This section finds the biaxial strain in the (100) plane at which MgSiO3 (C2/m) has a band gap of 4.92 eV, within 0.04 eV. The runs use LDA in Quantum ESPRESSO. Values can be obtained at -3, -1.5, 0, +1.5 and +3 %, but not in between.

The first run, at 0 %, gives 4.71 eV. The value is too low. The direction is not yet known. A second run at -1.5 % gives 4.92 eV. This meets the target of 4.92 eV within the tolerance. The search is complete.